Finding the biaxial strain in the (11-20) plane that gives AlGaInN3 (P3m1) the wanted static permittivity

Question: which biaxial strain in the (11-20) plane brings the static permittivity of AlGaInN3 (P3m1) to 39.3, within 0.8? We use PBE calculations in VASP to find out. Only the settings -1.5, -0.75, 0, +0.75 and +1.5 % can be used for the runs.

Run 1 is at 0 %. We get 45.2. Too high. With only one run, the direction is unknown. So we try +0.75 % next and get 51.9. A straight line through the last two points crosses the target near −0.66 %. The closest setting we can run is −0.75 %. It gives 41.8. The step helped, but not enough. The next run is further on, at −1.5 %. It gives 39.9. This lies within the tolerance. The search took four runs.